Goal: among 11 films that contain aluminium, one with a band gap of 1.39 eV, within 0.20 eV. The band gap is calculated per candidate with r2SCAN+D3(BJ) in the unnamed code. The table below lists the mean nearest-neighbour distance of each candidate from earlier calculations.

| candidate | crystal structure | film | mean nearest-neighbour distance (Å) |
|---|---|---|---|
| Al2O3(10-11) | R-3c | 4.0 Å | 1.72 |
| ZnAlInO4(11-20) | R3m | 4.9 Å | 1.88 |
| NbAlO4(010) | Pbcn | 5.6 Å | 1.79 |
| Al2InAsN2(11-20) | P3m1 | 3.5 Å | 1.93 |
| LiAl(110) | Fd-3m | 20.2 Å | 2.70 |
| HfAl2(10-10) | P6_3/mmc | 13.6 Å | 2.71 |
| Al2GaInN4(100) | I-4 | 11.3 Å | 1.88 |
| AlGaInAs3(010) | Imm2 | 10.4 Å | 2.47 |
| ScAlO3(11-20) | R3c | 5.1 Å | 1.88 |
| Y2ScAlO6(11-20) | P-6m2 | 7.1 Å | 1.96 |
| TiAlCu2(110) | Heusler | 6.3 Å | 2.55 |

Earlier results for films that contain aluminium suggest a rule. Those with a larger mean nearest-neighbour distance mostly show a smaller band gap, and this steers the choice.

The first candidate is ScAlO3(11-20). Its band gap comes out as 4.17 eV.

This is too high, so the next candidate has a larger mean nearest-neighbour distance: TiAlCu2(110), with 2.55 Å. It gives 0.00 eV.

This is too low, so the next candidate has a smaller mean nearest-neighbour distance: AlGaInAs3(010), with 2.47 Å. It gives 1.04 eV.

We need a higher value and therefore a smaller mean nearest-neighbour distance. The next candidate, Y2ScAlO6(11-20) (1.96 Å), yields 3.71 eV.

The earlier results narrow the wanted mean nearest-neighbour distance to the range from 1.96 Å to 2.47 Å. None of the candidates not yet computed lies inside it, so the search stops here. The result closest to 1.39 eV was that of AlGaInAs3(010), 1.04 eV.